### Screening gold-doped crystals for a target change in volume per atom

Which of 12 gold-doped crystals has a change in volume per atom of 4.119 % within 0.200 % is determined by PBE calculations in VASP 6.6.1, one candidate at a time. Earlier calculations give the distance to the site's neighbours of each candidate, listed below.

```
candidate   crystal structure                      defect  mean distance to neighbours (Å)
Pt                        fcc  Au-doped, cell of 27 atoms                           2.8204
MnNiSb           half-Heusler  Au-doped, cell of 24 atoms                           2.7174
CaMgF4                 I4_1md  Au-doped, cell of 24 atoms                           2.2993
HfNi2             cubic Laves  Au-doped, cell of 24 atoms                           2.5518
Co2PdPtSi2              P-4m2  Au-doped, cell of 24 atoms                           2.6713
MgSiN2                   R-3m  Au-doped, cell of 28 atoms                           2.2921
LiMg6GaO8              P4/mmm  Au-doped, cell of 32 atoms                           2.2784
AlAg                     P2/m  Au-doped, cell of 32 atoms                           2.9100
CoNi2Si6                P-3m1  Au-doped, cell of 36 atoms                           2.5186
Ga5In3Sb8                  Pm  Au-doped, cell of 32 atoms                           2.7177
KNiF3        cubic perovskite  Au-doped, cell of 30 atoms                           2.2927
Co                        fcc  Au-doped, cell of 27 atoms                           2.5795
```

Earlier results for gold-doped crystals show that those with a larger distance to the site's neighbours mostly have a smaller change in volume per atom, which guides the choice.

We start with Au-doped Ga5In3Sb8, which gives -0.168 %. Too low, so we move to a smaller distance to the site's neighbours: Au-doped LiMg6GaO8, with 2.2784 Å, gives 3.997 %. This lies within tolerance, so this crystal is the one sought.